The aim is to find, among 11 crystals of space group R-3m, a crystal with a volume per atom of 23.048 Å³, to within 0.900 Å³. Each candidate is calculated in turn with PBE+D3(BJ) in GPAW 26.7.0.

The table shows the mean atomic mass, which is known for all candidates.

```
candidate  mean atomic mass (u)
BaHgCl2F2                    74
NaBiS2                       74
CdI2                        122
Ca2N                         31
Mo2N                         69
Ba2N                         96
BaCdCl2F2                    60
P                            31
Zn2N                         48
Ga2Te3                      104
Sr2N                         63
```

Among crystals of space group R-3m, a higher mean atomic mass has mostly gone with a larger volume per atom in earlier results. This guides which candidate I try next.

The search begins with Sr2N, with a volume per atom of 28.649 Å³.

The result is above the target. Next is Ca2N, whose mean atomic mass is lower at 31 u. It gives 23.039 Å³.

This crystal fits the requirement. Search complete.